We search 11 crystals that contain zinc for a volume per atom of 24.5 Å³, within 0.4 Å³. Candidates are calculated one by one with LDA in ABINIT. The mean atomic mass is already known for each candidate.

```json
[
  {"candidate": "Li2ZnGe", "structure": "F-43m", "mean atomic mass (u)": 38.0},
  {"candidate": "Y3ZnTl2", "structure": "P-3m1", "mean atomic mass (u)": 123.5},
  {"candidate": "Y3Zn2Tl", "structure": "P-3m1", "mean atomic mass (u)": 100.3},
  {"candidate": "ZnO", "structure": "zinc blende", "mean atomic mass (u)": 40.7},
  {"candidate": "Zn4Te3O", "structure": "P-43m", "mean atomic mass (u)": 82.5},
  {"candidate": "ZnAlInSe4", "structure": "I-4", "mean atomic mass (u)": 74.7},
  {"candidate": "Mg3ZnS4", "structure": "P3m1", "mean atomic mass (u)": 33.3},
  {"candidate": "LiZnAs", "structure": "half-Heusler", "mean atomic mass (u)": 49.1},
  {"candidate": "ZnTe", "structure": "zinc blende", "mean atomic mass (u)": 96.5},
  {"candidate": "ZnCdSe2", "structure": "R3m", "mean atomic mass (u)": 83.9},
  {"candidate": "MgZnSe2", "structure": "P3m1", "mean atomic mass (u)": 61.9}
]
```

Earlier results on crystals that contain zinc show mean atomic mass and volume per atom rising together in most cases. So a higher mean atomic mass points to a larger volume per atom.

First comes ZnAlInSe4, with a result of 24.0 Å³. That is too low. So we take a crystal with a higher mean atomic mass: Zn4Te3O, at 82.5 u. It gives 22.2 Å³. The rule of thumb failed for Zn4Te3O. Its result is further from the target, so mean atomic mass is not the whole story. The search continues. Since the value is too low, the next candidate has a higher mean atomic mass. That is ZnTe, with 96.5 u. Its result is 27.0 Å³. The last two results, joined by a straight line, point to a mean atomic mass of about 89.2 u. Nearest among the remaining crystals is ZnCdSe2, with 83.9 u. Its result is 24.3 Å³. That matches the target of 24.5 Å³. The search ends here.